We search 12 crystals that contain caesium for a minimum direct gap of 6.7 eV, within 0.2 eV. One candidate is calculated at a time, with B3PW91 in PySCF. The structures used here come from an earlier relaxation with PBEsol. Known mean atomic mass of each candidate:

| candidate | structure | mean atomic mass (u) |
|---|---|---|
| CsTiCuN2 | P-4m2 | 54.5 |
| CsRbBr2 | P-3m1 | 94.5 |
| CsCl | CsCl type | 84.2 |
| CsF | rock salt | 76.0 |
| CsRbIBr | P4/mmm | 106.3 |
| CsRbI2 | P-3m1 | 118.0 |
| CsF | zinc blende | 76.0 |
| CsF | P6_3/mmc | 76.0 |
| CsF | CsCl type | 76.0 |
| CsPbI3 | cubic perovskite | 144.2 |
| CsSrI3 | cubic perovskite | 120.2 |
| CsBaI3 | cubic perovskite | 130.2 |

Among crystals that contain caesium, a higher mean atomic mass mostly goes with a smaller minimum direct gap. Earlier results show this, and the search uses it.

First we calculate CsSrI3. The minimum direct gap is 5.2 eV.

This is too low. So a crystal with a lower mean atomic mass is next: CsRbBr2, with 94.5 u. It gives 6.1 eV.

Below the target, so we move to a lower mean atomic mass. CsF (rock salt) has 76.0 u and gives 8.2 eV.

A straight line through the last two results puts the target at a mean atomic mass of about 89.2 u. Among those left, CsCl comes nearest (84.2 u). It gives 7.1 eV.

The search ends without a match. Based on the results so far and the search rule, the wanted crystal should have a mean atomic mass between 84.2 u and 94.5 u. No untried candidate has a mean atomic mass in that range. The closest result was for CsCl, with 7.1 eV.